A search of crystals of space group Pm for a given minimum direct gap

We look for a minimum direct gap of 1.8 eV, within 0.1 eV, among 11 crystals of space group Pm. Each candidate gets its own LDA calculation in CP2K. We start from earlier calculations of the volume per atom. The table gives it for every candidate.

| candidate | volume per atom (Å³) |
|---|---|
| Pb6Te2Se3S | 28.223 |
| AlGa5As6 | 22.227 |
| Al3GaSb2AsP | 24.427 |
| Sc3SbTe3Se3 | 26.465 |
| GaIn2BN4 | 11.470 |
| Bi3SbTe3Se3 | 29.654 |
| Zr3TiSe2O6 | 14.321 |
| AlGa5N6 | 11.046 |
| AlGa5P6 | 19.764 |
| Al2GaAsN4 | 11.204 |
| AlGa5Sb6 | 27.880 |

The choice is guided by earlier results. For crystals of space group Pm, a larger volume per atom mostly means a smaller minimum direct gap.

1. Bi3SbTe3Se3 is calculated first and gives 0.2 eV.
2. This is too low. The next candidate should have a smaller volume per atom. Al2GaAsN4, at 11.204 Å³, gives 1.3 eV.
3. Below target. We move to a smaller volume per atom and calculate AlGa5N6, at 11.046 Å³. This gives 2.2 eV.

The range from 11.046 Å³ to 11.204 Å³ is where the wanted volume per atom should lie. That range follows from the results so far and the rule that guided the search. It contains no untried candidate. The closest result was 2.2 eV, for AlGa5N6. The search ends here without a match.